At what strain along [001] under uniaxial stress does the volume per atom of Al3In3As5P (Cm) come to 24.76 Å³, within 0.03 Å³? Calculations with PBEsol in VASP answer this. The available settings are limited to -4.5, -3, -1.5 and 0 %.

At 0 %, the first calculation yields 24.94 Å³.
Our current value is too high, and stretching a crystal usually gives it more volume. The search therefore moves to -1.5 %, which gives 24.77 Å³.
The result falls within the tolerance, so the search is finished after two runs.